## Finding the strain along [110] under uniaxial stress that gives BN (zinc blende) a chosen density

The goal here is to find the strain along [110] under uniaxial stress at which BN (zinc blende) has a density of 3.554 g/cm³, within 0.008 g/cm³. We answer this with PET-OMat-S, using UPET 0.3.1. The runs can only be made at the following settings: -3, -1.5, 0, +1.5 and +3 %.

The first run, at 0 %, gives 3.466 g/cm³. At this point the value is too low. It is known that stretching a crystal usually lowers its density, so the search moves to -1.5 %. The result there is 3.509 g/cm³. The last two runs define a straight line, which crosses the target at about -3.1 %. At -3 %, the nearest available setting, the result is 3.552 g/cm³. With this result close enough to 3.554 g/cm³, the search ends after three runs.

Here is an overview of all the runs, given in the same order as they were made.

```
strain (%)	density (g/cm³)
0	3.466
-1.5	3.509
-3	3.552
```